My goal was to find, among 9 films with (110) faces that contain tantalum, one whose surface energy comes to 2.527 J/m² within 0.040 J/m². I ran PET-MAD-S 1.6 calculations in UPET 0.3.1 for one candidate at a time. From earlier calculations, the mean nearest-neighbour distance of each candidate is already known:

| candidate | crystal structure | film | mean nearest-neighbour distance (Å) |
|---|---|---|---|
| ScTaRu2(110) | Heusler | 8.9 Å | 2.61 |
| TaGaO4(110) | I4_1/amd | 9.1 Å | 1.86 |
| TaC(110) | zinc blende | 5.1 Å | 2.03 |
| TiTaC2(110) | P4/mmm | 8.8 Å | 2.13 |
| TaRe2(110) | I4/mmm | 4.5 Å | 2.55 |
| Ta4SeS(110) | P4mm | 4.7 Å | 2.60 |
| Ta(110) | bcc | 9.3 Å | 2.75 |
| Ta2V(110) | I4/mmm | 9.0 Å | 2.61 |
| TiTaRu2(110) | P4/mmm | 4.3 Å | 2.54 |

Earlier results for films with (110) faces that contain tantalum show that those with a larger mean nearest-neighbour distance mostly have a higher surface energy, so I used that to guide my choice. First up was TiTaRu2(110), at 2.394 J/m². That was too low. I tried ScTaRu2(110) next, with a mean nearest-neighbour distance of 2.61 Å, which is larger, and found 2.513 J/m². So this is the crystal I was looking for, and I stopped after two runs.